## Crystals that contain arsenic screened for a target band gap

Task: among 10 crystals that contain arsenic, find one with a band gap of 0.611 eV ± 0.050 eV. Candidates are calculated one by one with PBE+D3(BJ) in ABINIT 10.8.3. The calculations used structures previously relaxed with PBEsol.

Known mean atomic masses of the candidates:

| candidate | structure | mean atomic mass (u) |
|---|---|---|
| Al4SbAsP2 | I-4 | 45.82 |
| Al4SbAs2P | I-4 | 51.31 |
| Al2Ga3As2P3 | Imm2 | 50.59 |
| AlIn3As2P2 | Fmm2 | 72.90 |
| Al2AsP | P-4m2 | 39.96 |
| GaInAs2 | R3m | 83.60 |
| CaAuAs | P6_3/mmc | 103.99 |
| AlInAsP | I2_12_12_1 | 61.92 |
| Al2Ga2B3As7 | I-4m2 | 53.59 |
| Al3InAs2P2 | Fmm2 | 50.94 |

For crystals that contain arsenic, a higher mean atomic mass has mostly been found together with a smaller band gap in earlier results. The next candidate was selected on this basis. First run, Al4SbAsP2: band gap 1.192 eV. To bring the value down, AlIn3As2P2 is calculated (mean atomic mass 72.90 u, higher): 0.658 eV. The crystal sought is therefore this one. No further candidates were examined.